Worked example: choosing among crystals of three elements by band gap

Using revPBE calculations in FLEUR MaX-R8.1, one crystal at a time, we look among 11 crystals of three elements for a band gap of 4.01 eV, within 0.20 eV. Before these calculations, the structures were relaxed with PBE, a different method.

For each candidate we already know the mean atomic mass, as shown in the following table.

```
candidate	structure	mean atomic mass (u)
Hf2MoN3	P-3m1	82.5
EuNi2Ge2	I4/mmm	82.9
Ni2WMo2	C2/m	98.6
ScAlO3	R-3c	24.0
Hf4C3N	R-3m	95.5
HfSiO4	I4_1/amd	45.1
LaNi2P2	I4/mmm	63.6
ScInO3	R3c	41.6
TiSiC2	P3m1	25.0
BaTiO3	R3m	46.6
Cs2SnI6	Fm-3m	127.3
```

For crystals of three elements, earlier results indicate that mean atomic mass and band gap mostly run against each other. A higher mean atomic mass tends to mean a smaller value of band gap, and we let this steer the search.

Beginning with TiSiC2, we find 1.16 eV. We are below the target and therefore move to a lower mean atomic mass. For ScAlO3, at 24.0 u, we find 3.95 eV. With this result the search ends, since the crystal matches the target of 4.01 eV.